**Li3Cd (Fm-3m): setting the volume per atom by strain along [111] under uniaxial stress**

Calculations with PET-OMAD-S, run in UPET 0.3.1, are used to find the strain along [111] under uniaxial stress at which Li3Cd (Fm-3m) has a volume per atom of 17.726 Å³ to within 0.020 Å³. Runs can be performed only at -1.5, -0.75, 0, +0.75 and +1.5 %.

At +0.75 %, the first result is 17.774 Å³.

0 % is chosen next because the value is too high and stretching a crystal usually gives it more volume. It gives 17.695 Å³. The search ends without a match. The target of 17.726 Å³ falls between the results for neighbouring settings 0 % and +0.75 %, yet both miss the tolerance. 0 % comes closest, with 17.695 Å³, and linear interpolation puts the target near +0.29 %.